### Searching crystals of space group R3m that contain arsenic for a wanted band gap

The question was which of 9 crystals of space group R3m that contain arsenic had a band gap of 0.41 eV, within 0.04 eV. We calculated the band gap one candidate at a time, with PW91 in FLEUR. The crystal structures had been relaxed with PBEsol before these calculations. For each candidate, the mean atomic mass was known in advance. The table gives it.

| candidate | mean atomic mass (u) |
|---|---|
| B4Sb2AsP | 49.1 |
| Ga2AsP | 61.3 |
| AlBSbAs | 58.6 |
| AlGaSbAs | 73.3 |
| Ga2In2SbAs3 | 89.5 |
| Cd2AsCl | 83.8 |
| Ga2SbAs | 84.0 |
| Al2AsP | 40.0 |
| B2SbAs | 54.6 |

For crystals of space group R3m that contain arsenic, earlier data linked mean atomic mass and band gap. A higher mean atomic mass mostly came with a smaller band gap. That guided which candidate we tried.

A first calculation on Al2AsP gave a band gap of 1.39 eV.

The result was above the target. We chose AlGaSbAs, whose mean atomic mass was higher at 73.3 u. It gave 0.42 eV.

This crystal met the target of 0.41 eV. The search ended.